### Share of Ge replaced by Sn and the bulk modulus of Si5Ge3 (Amm2)

The task is to find the share of Ge replaced by Sn that brings the bulk modulus of Si5Ge3 (Amm2) to 76.1 GPa. A deviation of up to 0.9 GPa is accepted. We use r2SCAN in VASP. The available settings are 0, 33.3, 66.7 and 100 %. No others can be used.

The first run, at 0 %, gives 88.0 GPa. The search started from an extreme setting. That run gave a value that was too high. All remaining settings therefore lie on one side. The next choice was 66.7 %, which gave 76.0 GPa. This is close enough to the target of 76.1 GPa. The search stops here. Interpolation between the runs puts an exact value of 76.1 GPa near 66.1 %.